Which of 14 films that contain selenium has an ionisation energy of 4.464 eV, within 0.060 eV? The ionisation energy is calculated for one candidate at a time with PBEsol in GPAW. From earlier calculations, the candidates have the following band gaps.

```json
[
  {"candidate": "Zn4SeS3(11-20)", "crystal structure": "P3m1", "film": "5.7 Å", "band gap (eV)": 2.5},
  {"candidate": "CdSe(10-10)", "crystal structure": "wurtzite", "film": "7.5 Å", "band gap (eV)": 1.3},
  {"candidate": "GePbSeS(100)", "crystal structure": "Pmn2_1", "film": "4.1 Å", "band gap (eV)": 1.1},
  {"candidate": "BiSeCl(001)", "crystal structure": "Pnma", "film": "11.2 Å", "band gap (eV)": 1.6},
  {"candidate": "ZnHgSeS(11-20)", "crystal structure": "R3m", "film": "16.3 Å", "band gap (eV)": 0.8},
  {"candidate": "Pb2SeS(11-20)", "crystal structure": "P3m1", "film": "10.4 Å", "band gap (eV)": 0.4},
  {"candidate": "BeCd4Te3Se2(010)", "crystal structure": "Cm", "film": "8.7 Å", "band gap (eV)": 1.6},
  {"candidate": "Hf3Se2O4(101)", "crystal structure": "–", "film": "9 Å, Se at the surface", "band gap (eV)": 1.3},
  {"candidate": "SnPbTeSe(11-20)", "crystal structure": "R3m", "film": "4.4 Å", "band gap (eV)": 1.1},
  {"candidate": "CdCu2GeSe4(100)", "crystal structure": "I-42m", "film": "8.6 Å", "band gap (eV)": 0.7},
  {"candidate": "LaBiSe2O(100)", "crystal structure": "P4/nmm", "film": "8.2 Å", "band gap (eV)": 0.7},
  {"candidate": "Zn5SeS4(100)", "crystal structure": "Imm2", "film": "7.7 Å", "band gap (eV)": 2.3},
  {"candidate": "Si5Se2O8(0001)", "crystal structure": "–", "film": "9 Å, Se at the surface", "band gap (eV)": 2.4},
  {"candidate": "SnPbSeS(11-20)", "crystal structure": "R3m", "film": "10.5 Å", "band gap (eV)": 0.4}
]
```

For films that contain selenium, earlier results indicate that the ionisation energy mostly rises with the band gap: a larger band gap usually means a higher ionisation energy. This informs the selection.

For ZnHgSeS(11-20), the first candidate, the ionisation energy comes out as 5.616 eV. The value is too high. Pb2SeS(11-20) is calculated next, because its band gap of 0.4 eV is smaller. The result is 4.486 eV. This crystal meets the criterion, and the search concludes after two runs.